Screening crystals that contain barium by minimum direct gap

Which of 15 crystals that contain barium has a minimum direct gap of 2.6 eV, within 0.2 eV? The minimum direct gap is calculated for one candidate at a time, with PBE0 in VASP 6.6.1. Each crystal structure was first relaxed with PBE, then used in these calculations.

For every candidate, the mean atomic mass is known in advance:

```
candidate          structure  mean atomic mass (u)
BaLa3P3S               P-6m2                 84.88
Ba2HfTiO6               P4mm                 59.70
Ba2TiSnO6               P4mm                 53.72
BaTiO3      cubic perovskite                 46.64
BaTiO3                   R3m                 46.64
Ba2SnPbO6              Fm-3m                 69.66
BaSrZrSnO6             F-43m                 53.09
Ba2LaSbO6              Fm-3m                 63.13
RbBa2PCl2              P-6m2                 77.00
Ba3SbN                 Pm-3m                109.55
BaTiO3                  P4mm                 46.64
Ba2ScNbO6              Fm-3m                 50.85
BaCd2SeC                P3m1                 90.63
BaTiO3                   R-3                 46.64
Ba2HfPbO6              Fm-3m                 75.63
```

For crystals that contain barium, earlier results help. When the mean atomic mass is higher, the minimum direct gap is mostly smaller. The choice follows this trend.

1. The first candidate is Ba2HfPbO6. Its minimum direct gap comes out at 4.2 eV.
2. Too high. We move to a higher mean atomic mass and pick BaCd2SeC (90.63 u). The result is 1.2 eV.
3. A straight line through the last two results puts the target at a mean atomic mass of about 83.63 u. Of those left, BaLa3P3S comes nearest, at 84.88 u. It gives 2.5 eV.

Close enough. This is the crystal with a result near 2.6 eV, and no more candidates are needed.